Runs with PBE in VASP 6.6.1 determine at which shear strain between [010] and [100] the mean nearest-neighbour distance of Ta2Co3Ru3 (Pmmm) comes to 2.613 Å, within 0.003 Å. Results can be obtained for 0, +2.25, +4.5 and +6.75 %, but not for intermediate or other settings.

A first run at 0 % gives 2.640 Å.

With the value of the first run too high at the extreme setting, the search can proceed in one direction only. It continues with +4.5 %, giving 2.612 Å. The result meets the target of 2.613 Å within tolerance, so the search stops here, after two runs.